**Finding the biaxial strain in the (001) plane that gives AlGa2SbAs2 (Cm) a chosen strain normal to the plane**

We seek the biaxial strain in the (001) plane at which AlGa2SbAs2 (Cm) has a strain normal to the plane of 1.6 %, within 0.2 %. The calculations use PET-MAD-S 1.6 in UPET. The search is limited to the settings -2, -1, +1 and +2 %.

At +2 %, the first run yields -1.5 %. The value so far is too low. We know that a crystal that is stretched in a plane usually gets thinner across it. The next setting is therefore -1 %. It gives 0.8 %. A linear estimate puts the target at about -2.0 %. The closest setting we can use is -2 %. This yields 1.6 %. This matches the target of 1.6 % within the tolerance. The search ends after three runs.